## Matching a wanted work function within films that contain selenium

We search 10 films that contain selenium for a work function of 4.4 eV, allowing 0.1 eV. The work function of each candidate is computed separately with PBEsol in VASP 6.6.1.

Below is the mean nearest-neighbour distance of each candidate, as obtained in earlier calculations.

```json
[
  {"candidate": "Cu3Se2(100)", "crystal structure": "P-42_1m", "film": "9.4 Å", "mean nearest-neighbour distance (Å)": 2.3378},
  {"candidate": "Ni3Se4(001)", "crystal structure": "C2/m", "film": "15.8 Å", "mean nearest-neighbour distance (Å)": 2.3334},
  {"candidate": "PbSe(110)", "crystal structure": "rock salt", "film": "6.5 Å", "mean nearest-neighbour distance (Å)": 2.9704},
  {"candidate": "NiTeSe(11-20)", "crystal structure": "P3m1", "film": "9.2 Å", "mean nearest-neighbour distance (Å)": 2.3638},
  {"candidate": "OsSbSe(010)", "crystal structure": "P2_1/c", "film": "9.5 Å", "mean nearest-neighbour distance (Å)": 2.4686},
  {"candidate": "SbSe3(100)", "crystal structure": "P4/mmm", "film": "11.6 Å", "mean nearest-neighbour distance (Å)": 2.7100},
  {"candidate": "GeSb2Te2Se2(10-11)", "crystal structure": "R-3m", "film": "7.1 Å", "mean nearest-neighbour distance (Å)": 2.6610},
  {"candidate": "PdSeS(010)", "crystal structure": "P2_1/c", "film": "11.5 Å", "mean nearest-neighbour distance (Å)": 2.2627},
  {"candidate": "Ti2GaSeS2(100)", "crystal structure": "C2", "film": "7.1 Å", "mean nearest-neighbour distance (Å)": 2.4161},
  {"candidate": "NiSe(10-10)", "crystal structure": "NiAs type", "film": "6.3 Å", "mean nearest-neighbour distance (Å)": 2.4034}
]
```

For films that contain selenium, earlier results link a larger mean nearest-neighbour distance to a smaller work function in most cases. Candidates are picked with this in mind. We begin with Cu3Se2(100), which gives 5.5 eV. To bring the value down, the next candidate has a larger mean nearest-neighbour distance. This is PbSe(110) at 2.9704 Å, giving 4.4 eV. This is within the tolerance, so this crystal is the one sought.